Target: a strain normal to the plane of -1.005 % for Zr2HfCo6Si6 (C2/m), within 0.100 %. The setting varied is biaxial strain in the (001) plane, and the strain normal to the plane is calculated with PBEsol using VASP 6.6.1. Runs are available only at -1.6, -0.8, +0.8 and +1.6 %.

The first run, at -1.6 %, gives 1.071 %. Current result: too high. It is known that a crystal that is stretched in a plane usually gets thinner across it. That points to -0.8 %, which gives 0.530 %. On a linear estimate the target lies at about +1.47 %. Running at the nearest available setting, +1.6 %, yields -1.038 %. This lies within tolerance of the target of -1.005 %, and the search ends after three runs.

Below is the complete list of runs, kept in the order they were performed.

| strain (%) | normal strain (%) |
|---|---|
| -1.6 | 1.071 |
| -0.8 | 0.530 |
| 1.6 | -1.038 |